This memo covers a search through 12 crystals that contain tantalum for a formation energy of −0.40 eV/atom, with a tolerance of 0.10 eV/atom. I run LDA calculations in VASP on one candidate at a time. The table below lists the mean nearest-neighbour distance of each candidate from earlier calculations.

| candidate | structure | mean nearest-neighbour distance (Å) |
|---|---|---|
| TiTaN | P4/nmm | 2.1213 |
| TaWSiN | Pmm2 | 2.2770 |
| CaTaNb2O6 | Amm2 | 2.0091 |
| TaNbCu2O6 | R-3 | 1.9440 |
| TaNbC2 | R-3m | 2.2095 |
| SrLi2TaNbO7 | P4/mmm | 2.0237 |
| Ta4Al11Pt | C222 | 2.6604 |
| TaNbGe | P3m1 | 2.6019 |
| Ta2NbCN2 | Amm2 | 2.0799 |
| LiTaO2 | P6_3/mmc | 2.0870 |
| Ta2CuRu | Cmmm | 2.7187 |
| Ta4WCN4 | P3m1 | 2.1819 |

For crystals that contain tantalum, earlier results link a larger mean nearest-neighbour distance to a higher formation energy in most cases. That guided which candidate I took. First run: Ta2CuRu, giving −0.07 eV/atom. That is too high, so the next candidate should have a smaller mean nearest-neighbour distance. I chose TaNbGe, whose mean nearest-neighbour distance is 2.6019 Å. It gives 0.01 eV/atom. The rule of thumb fails for TaNbGe, whose result is further from the target. I note that mean nearest-neighbour distance is not decisive and go on. Since the result is above the target, I picked a crystal with a smaller mean nearest-neighbour distance: TaWSiN, at 2.2770 Å. It gives −0.43 eV/atom. This crystal meets the criterion, so I stopped after three runs.